### Matching a required minimum direct gap within a set of crystals that contain bromine

Aim: among 8 crystals that contain bromine, find one with a minimum direct gap of 2.0 eV (tolerance 0.1 eV). Each candidate is calculated in turn with WC, using Quantum ESPRESSO 7.5. The crystal structures used here come from relaxations done with PBE.

Candidates with their known mean atomic mass:

\begin{tabular}{lr}
\hline
candidate & mean atomic mass (u) \\
\hline
K2Au2I3Br3 (Fmm2) & 109.3 \\
CsLiBrCl (R3m) & 63.8 \\
Cs2Au2Br5Cl (Fmm2) & 109.5 \\
Cs3Sb2Br9 (P-3m1) & 97.2 \\
Cd3Br2Cl2F2 (Fmmm) & 67.3 \\
Cs3BiSbBr9 (P3m1) & 103.5 \\
Cs2GePbBr6 (P4/mmm) & 102.5 \\
Cs2Sn2I3Br3 (Pmmm) & 112.4 \\
\hline
\end{tabular}

For crystals that contain bromine, a higher mean atomic mass has mostly gone with a smaller minimum direct gap in earlier results. This guides the choice here. Started with CsLiBrCl. Its minimum direct gap comes out at 4.1 eV. Too high, so next a crystal with a higher mean atomic mass: Cs2GePbBr6 (mean atomic mass 102.5 u), which gives 1.0 eV. Result below target. Next candidate Cs3Sb2Br9, whose mean atomic mass of 97.2 u is lower. It gives 2.0 eV. This crystal meets the target of 2.0 eV. Search ended after three runs.